Search among 11 crystals that contain strontium for a minimum direct gap of 2.23 eV, within 0.09 eV. Each candidate is calculated separately with r2SCAN, using VASP.

From earlier calculations, the formation energy of every candidate is known. The values are:

| candidate | formation energy (eV/atom) |
|---|---|
| Sr2NF (R-3m) | -2.1021 |
| SrSc2HfO6 (P4/mmm) | -3.1370 |
| Ba4SrSn5O15 (P4/mmm) | -2.4964 |
| Sr2IN (R-3m) | -1.3843 |
| SrSn2PbO6 (I-42m) | -2.0586 |
| SrPbO3 (P6_3mc) | -1.6790 |
| BaSrSnO4 (Cmc2_1) | -2.6484 |
| Sr2CaTe3 (P-3m1) | -1.9959 |
| Sr2Si (antifluorite) | -0.4583 |
| SrMg2O3 (Immm) | -2.9607 |
| BaSrZr2O6 (Cmmm) | -3.6279 |

Earlier results for crystals that contain strontium show that those with a higher formation energy mostly have a smaller minimum direct gap. This guides the choice of the next candidate. For BaSrZr2O6, the first candidate, the calculated minimum direct gap is 3.95 eV. Too high. Next is a crystal with a higher formation energy, namely Sr2NF (-2.1021 eV/atom), which gives 2.05 eV. The value is below the target. The next candidate, Ba4SrSn5O15, has a lower formation energy of -2.4964 eV/atom and yields 2.21 eV. Ba4SrSn5O15 meets the target with 2.21 eV, after three runs.